## Finding the share of Sr replaced by Ba that gives SrIF (single layer) the wanted mean nearest-neighbour distance

We look for the share of Sr replaced by Ba that gives SrIF (single layer) a mean nearest-neighbour distance of 2.78 Å, within 0.01 Å, using PBEsol calculations in the unnamed code. Keep in mind that calculations are possible at 0, 25, 50, 75 and 100 % only.

The first run, at 25 %, gives 2.80 Å. At this point the result is too high, but one run cannot show the direction. A second run at 75 % yields 2.86 Å. A straight line through the last two runs reaches the target at about 8 %. The nearest available setting is 0 %, which gives 2.78 Å. This result lies within the tolerance, and the search ends here.